At which thickness of a film with (100) faces does the ionisation energy of AlGa2As3 (Imm2) come to 5.64 eV? The tolerance is 0.02 eV. Runs are done with r2SCAN in the unnamed code. The choice is limited to 4, 6, 8 and 10 Å. Runs at other settings are not possible.

The search starts at 6 Å, which gives 5.39 eV. This is too low. One run does not show which way to go, so a second run is made at 8 Å. It gives 5.37 eV. Wrong direction. Next: 4 Å, on the opposite side. Result: 5.63 eV. The target was 5.64 eV. This result is within the tolerance. No further runs are needed.